Finding the right biaxial strain in the (001) plane for a chosen volume per atom in CuAg2Sn (P2_1/m)

At which biaxial strain in the (001) plane does the volume per atom of CuAg2Sn (P2_1/m) reach 17.297 Å³, to within 0.020 Å³? Calculations with PBEsol in SIESTA can answer that. The search is confined to 0, +1, +2 and +3 %, as these are the only settings at which runs can be made.

At +2 %, the starting point, the result is 17.126 Å³. It is well established that stretching a crystal usually gives it more volume. Given that the current value is too low, +3 % is the natural next choice, and it yields 17.288 Å³. That is within the tolerance, so the search ends after two runs.